**Adjusting biaxial strain in the (010) plane to reach a target mean nearest-neighbour distance in Zn6Te5S (Cm)**

The aim is to find the biaxial strain in the (010) plane that brings the mean nearest-neighbour distance of Zn6Te5S (Cm) to 2.518 Å, to within 0.002 Å. Each run is a calculation with PET-MAD-S 1.6+D3(BJ) in UPET. Calculations are available only at -1, 0, +1 and +2 %.

At 0 %, the first calculation gives 2.527 Å. The value found up to this point is too high. Stretching a crystal usually moves its atoms apart, so the search moves to −1 %, where the result is 2.517 Å. That is close enough to the target of 2.518 Å, and the search stops here.